### A search among crystals of space group Pmm2 that contain nitrogen for a given longitudinal speed of sound

Among 13 crystals of space group Pmm2 that contain nitrogen, the target is a longitudinal speed of sound of 4.05 km/s to within 0.10 km/s. Calculations use MACE-MPA-0 in MACE 0.3.16 and treat one candidate at a time.

Earlier calculations already provide the mean nearest-neighbour distance for each candidate. These values are:

```
candidate  mean nearest-neighbour distance (Å)
ZrHfNb2N4                                 2.24
HfTiNb2N4                                 2.19
Mo2AsN                                    2.33
TaMoN2                                    2.20
WMoN2                                     2.16
NbMoN2                                    2.20
TaCrN2                                    2.12
In4SbAsN2                                 2.36
TaNb3N4                                   2.21
Hf2SeN                                    2.44
GaIn3As3N                                 2.45
ZrTiCr2N4                                 2.07
ScInN2                                    2.27
```

Earlier results for crystals of space group Pmm2 that contain nitrogen show that those with a larger mean nearest-neighbour distance mostly have a lower longitudinal speed of sound. This guides the choice of candidates.

1. The search begins with WMoN2, which gives 7.45 km/s.
2. The result exceeds the target. Moving to a larger mean nearest-neighbour distance, we take Hf2SeN (2.44 Å), which gives 4.56 km/s.
3. Too high. Next is GaIn3As3N, whose mean nearest-neighbour distance is larger at 2.45 Å. Result: 4.09 km/s.

The search therefore ends: this is the crystal sought.